We search for the biaxial strain in the (001) plane that brings the volume per atom of Au6PdPt (P4/mmm) to 16.279 Å³ ± 0.010 Å³, using EAM in LAMMPS. No settings other than -2.4, -1.2, 0, +1.2 and +2.4 % can be run.

We start at 0 % and obtain 16.413 Å³. The current value is too high. It is known that stretching a crystal usually gives it more volume. Accordingly, -2.4 % comes next and yields 16.283 Å³. That matches the target of 16.279 Å³ within the tolerance, and the search stops here.